Our goal is a shear modulus of 179 GPa, within 6 GPa, among 9 crystals of four elements. We compute the shear modulus of one candidate after another with PET-OMAD-S in UPET 0.3.1.

From earlier calculations, each candidate has the following formation energy:

```
candidate	structure	formation energy (eV/atom)
Li2PbAsP	P4mm	-0.0887
HfTiMo2C4	C2/m	-0.5191
Nb2VCN2	I4mm	-0.9691
PdPtSbAs	P3m1	-0.3337
ZrTiTa2W2	Pmma	0.1710
Hf3W3C2N4	P321	-0.8622
Ti2MoCN2	Imm2	-1.2101
MgIn4CdS8	F-43m	-0.7451
Sc2AlInN4	C2/m	-1.2609
```

Earlier results for crystals of four elements show that those with a higher formation energy mostly have a lower shear modulus. We use this to guide the choice.

1. The first candidate is ZrTiTa2W2. It gives 63 GPa.
2. Too low. A lower formation energy should help, so we try HfTiMo2C4 (−0.5191 eV/atom) and get 175 GPa.

So this is the crystal we want. The search takes two runs in total.